Finding the biaxial strain in the (100) plane that gives ZnCu2GeSe4 (I-42m) a chosen mean nearest-neighbour distance

For ZnCu2GeSe4 (I-42m), the question is which biaxial strain in the (100) plane gives a mean nearest-neighbour distance of 2.4252 Å within 0.0009 Å. It is answered with CAM-B3LYP calculations, run in the unnamed plane-wave code. Calculations can be run only at the settings -1, 0, +1 and +2 %, so the answer has to be taken from among these values.

The first run, at 0 %, gives 2.4130 Å.

Here the value is too low, and stretching a crystal usually moves its atoms apart. This points to +1 % as the next setting, which yields 2.4191 Å.

A straight line through the last two runs reaches the target at about +2.0 %. The nearest available setting is +2 %, which gives 2.4250 Å.

Since this falls within the tolerance, the search is complete after three runs.